At what biaxial strain in the (100) plane does Al3Ga4As7 (Cm) reach a density of 4.319 g/cm³, within 0.010 g/cm³? Calculations with MACE-MPA-0 in MACE can answer that, as follows. Of all the settings one might want, only -2.4, -1.2, 0, +1.2 and +2.4 % can actually be computed.

A first run at -1.2 % comes out at 4.529 g/cm³. So far the result is too high, and because stretching a crystal usually lowers its density, the search moves to +1.2 %. That run gives 4.386 g/cm³. From a straight line through the two most recent results, the target should be at about +2.3 %. The run at +2.4 %, as close as possible to that, gives 4.314 g/cm³. That falls within the tolerance around the target, which ends the search.